At which biaxial strain in the (111) plane does the minimum direct gap of BaS (rock salt) reach 4.576 eV, within 0.006 eV? We answered this with calculations using GLLB-SC in GPAW. Before the calculations, the structures were relaxed with a different method, r2SCAN. The available runs are restricted to -1.5, -0.75, 0, +0.75 and +1.5 %, and intermediate settings were not computed.

At 0 %, the starting point, the result is 4.628 eV.

This is too high, and since one run does not show which way to go, we made a second run at +1.5 %, which gives 4.634 eV.

Moving the wrong way, the result called for a run on the other side, at −0.75 %, which yields 4.576 eV.

This is within the tolerance, which ends the search after three runs.